Finding the strain along [100] under uniaxial stress that gives OsSb2 (Pnnm) a chosen minimum direct gap

We want to know at which strain along [100] under uniaxial stress the minimum direct gap of OsSb2 (Pnnm) reaches 1.378 eV, within 0.010 eV. We answer this with HSE06@PBE calculations in GPAW 26.7.0. The structures were not relaxed with the method used for these calculations. They come from an earlier relaxation with r2SCAN. Runs are available at -2, -1, 0, +1 and +2 % and at no other settings.

We begin at 0 % and obtain 1.278 eV. That is below the target. To learn which way to go we need a second point, and at -1 % the result is 1.331 eV.

A straight line through the last two runs reaches the target at about -1.9 %. The nearest available setting is -2 %, which gives 1.385 eV. This is within the tolerance, so the search is complete.